## Which biaxial strain in the (0001) plane brings MgZn4O5 (R3m) to the wanted density

The question was at which biaxial strain in the (0001) plane the density of MgZn4O5 (R3m) reaches 4.96 g/cm³, within 0.01 g/cm³. I answered it with PBE calculations in Quantum ESPRESSO. The setup allows runs at -2.25, -1.5, -0.75 and 0 %, but not at any other setting.

Starting at 0 %, the calculation gave 4.94 g/cm³.

With the current value too low, and given that stretching a crystal usually lowers its density, the sensible next step was -0.75 %. It produced 4.99 g/cm³. Neither of the adjacent settings -0.75 % and 0 % gets within the tolerance, although 4.96 g/cm³ lies between what they give. The best of them is 0 %, with 4.94 g/cm³. By linear interpolation the target would be reached at about -0.30 %, which is not one of the available settings.